# Selection of a crystal by minimum optical phonon frequency from crystals of space group Cm

To identify which of 15 crystals of space group Cm reaches a minimum optical phonon frequency of 39.33 cm⁻¹, within 2.00 cm⁻¹, the candidates are calculated in turn with PET-OMat-S in UPET 0.3.1.

For each candidate, the bulk modulus from earlier calculations is shown in the table.

| candidate | bulk modulus (GPa) |
|---|---|
| AlIn4As5 | 51 |
| Ag2HgSiTeSe3 | 42 |
| Mg3Cd3SeS5 | 52 |
| Ni3Sn3Sb | 100 |
| Nb3W4 | 238 |
| YScGaN3 | 135 |
| ZrHf5CN5 | 247 |
| TiWSnTe6 | 16 |
| Si6Ge5Sn5 | 54 |
| Ga2BSbAs2 | 68 |
| Al4AsP3 | 78 |
| Ni7IrSi8 | 170 |
| MnCdS2 | 56 |
| Al4GaAs5 | 65 |
| Si3Ge3Sn2 | 57 |

It is known from earlier results for crystals of space group Cm that the minimum optical phonon frequency is mostly higher when the bulk modulus is higher. The search is directed accordingly.

ZrHf5CN5 is calculated first and yields 97.83 cm⁻¹. The value lies above the target. The next candidate, Al4AsP3, has a lower bulk modulus (78 GPa) and yields 85.91 cm⁻¹. Since the target has been exceeded, TiWSnTe6 is chosen for its lower bulk modulus of 16 GPa, and it gives 40.29 cm⁻¹. The target is met by this crystal, so no further candidates are examined.